The target for LaAlO3 (cubic perovskite) is a uniaxial stress of -2.964 GPa, within 0.600 GPa. The setting to find is the strain along [111] under uniaxial stress, and SCAN calculations in GPAW are used for it. The available settings are -1.6, -0.8, +0.8 and +1.6 %, and no others.

Run one is at +0.8 % and yields 3.120 GPa. So far the result is too high. We know that more stretching needs more tensile stress. That points to -0.8 %, which gives -3.257 GPa. That is within the tolerance, so the search stops here.